### The Young's modulus of crystals that contain phosphorus and the search for a target value

I wanted to find out which of 8 crystals that contain phosphorus had a Young's modulus of 17.6 GPa, within 4.0 GPa. The candidates were calculated one at a time with PBEsol in the unnamed code. The table below lists the mean nearest-neighbour distance of each candidate, taken from earlier calculations.

| candidate | mean nearest-neighbour distance (Å) |
|---|---|
| HgP4 (P2_1/c) | 2.246 |
| MgSn2P2 (R-3m) | 2.675 |
| GaNi5P (P4/mmm) | 2.294 |
| Al4As3P (P-43m) | 2.414 |
| Ga4In3P7 (R3m) | 2.393 |
| K4CdAsP (R3m) | 2.925 |
| K4PCl (R-3m) | 3.174 |
| Al4GaP5 (I-4) | 2.365 |

Among crystals that contain phosphorus, a larger mean nearest-neighbour distance had mostly come with a lower Young's modulus in earlier results, so this trend was followed when picking candidates. The first calculation was for MgSn2P2, and the result was 79.5 GPa. The value was too high. The next candidate therefore had a larger mean nearest-neighbour distance: K4CdAsP, with 2.925 Å, which gave 21.2 GPa. This identified the crystal that had been sought, so no more candidates were checked.